Among 12 crystals that contain potassium, I wanted to find one with a volume per atom of 27.05 Å³, allowing 1.00 Å³. Rather than calculating all of them, I computed the volume per atom with WC in SIESTA 5.4.2 for one candidate after another. For each candidate the mean atomic mass is already known. It is listed in the following table.

```
candidate                 mean atomic mass (u)
KNa2Cl3 (Immm)                              32
KBa2Ta3O9 (P-3m1)                           67
KSnI3 (cubic perovskite)                   108
KSrTi2O6 (P4/mmm)                           32
KTaO3 (cubic perovskite)                    54
K4ZnSb2 (C222_1)                            66
K2ZnCdAs2 (P-6m2)                           68
KNbO3 (C2/m)                                36
KLaSn2O6 (P4/mmm)                           51
KSbF6 (P4_2/mcm)                            34
KBa2Nb3O9 (P-3m1)                           49
KYHf2Te6 (Amm2)                            125
```

In earlier results for crystals that contain potassium, the mean atomic mass and the volume per atom have mostly risen together, a higher mean atomic mass going with a larger volume per atom. I follow this trend in picking the next candidate.

The search starts with KBa2Nb3O9. Its volume per atom is 13.37 Å³. The result is below the target. Moving to a higher mean atomic mass, I took KBa2Ta3O9, at 67 u, which gives 13.29 Å³. The result for KBa2Ta3O9 does not follow the rule of thumb and lies further from the target. The mean atomic mass is therefore not the only factor, and I continue. As the value is too low, I went on to KSnI3, whose mean atomic mass of 108 u is higher. The calculation gives 47.19 Å³. The result is above the target. Moving to a lower mean atomic mass, I took K2ZnCdAs2, at 68 u, which gives 27.70 Å³. With this, I have found the crystal sought. The search took four runs.